**Screening crystals of space group Imm2 for a target volume per atom**

To find a crystal among 9 crystals of space group Imm2 whose volume per atom equals 11.3 Å³ within 0.8 Å³, we calculated the volume per atom candidate by candidate using MACE-MPA-0+D3(BJ) in MACE.

The known values of the mean atomic mass for the candidates are collected in the following table.

```
candidate	mean atomic mass (u)
AlGaInSb3	96.1
AlIn4Sb5	109.5
CsTlBrF2	91.0
ZrSiO4	30.6
YScGaN3	40.9
TiAl2PbO6	40.5
Al2GaN3	27.6
GaIn4As4P	86.0
LaSc3Se6	74.8
```

Since earlier results for crystals of space group Imm2 show that a larger volume per atom is mostly found where the mean atomic mass is higher, the search was directed accordingly.

For the first candidate, ZrSiO4, we obtain a volume per atom of 24.5 Å³.

This is above the target, so we turned to a crystal with a lower mean atomic mass, namely Al2GaN3 (27.6 u), which gives 10.8 Å³.

This crystal is therefore the one sought, and the search ended after two runs.